The task is to find which of 11 crystals that contain magnesium has an effective hole mass of 0.56 mₑ, to within 0.04 mₑ. Calculations with GLLB-SC in GPAW give the effective hole mass of one candidate at a time. A prior relaxation with PBEsol supplies the crystal structures for these calculations.

Earlier calculations give the minimum direct gap of each candidate, as the table below lists.

```
candidate    structure  minimum direct gap (eV)
MgZnSe2             Cm                    3.306
Mg2GeSnN4           Pc                    3.446
Mg2Cd4SeS5        P3m1                    2.198
SrMgF4            R-3m                   11.810
CaMgO2            R-3m                    8.010
MgHgSnSe2S2         C2                    2.522
Mg5Te4Se           I-4                    4.490
MgZn3O4           P3m1                    2.998
BaMg2As2         P-3m1                    2.910
MgZnHg2S4         P3m1                    1.094
MgZn5Te2S4        P3m1                    0.922
```

Among crystals that contain magnesium, a larger minimum direct gap mostly goes with a larger effective hole mass, as earlier results show. The search uses this to pick candidates.

We begin with MgZn3O4 and obtain 0.76 mₑ. To bring the result down, the next candidate is Mg2Cd4SeS5, whose minimum direct gap of 2.198 eV is smaller. It gives 0.49 mₑ. A straight line through the last two results puts the target at a minimum direct gap of about 2.405 eV. Of the candidates left, MgHgSnSe2S2 comes nearest with 2.522 eV, and it gives 0.53 mₑ. With this result, the search has found the crystal it looks for.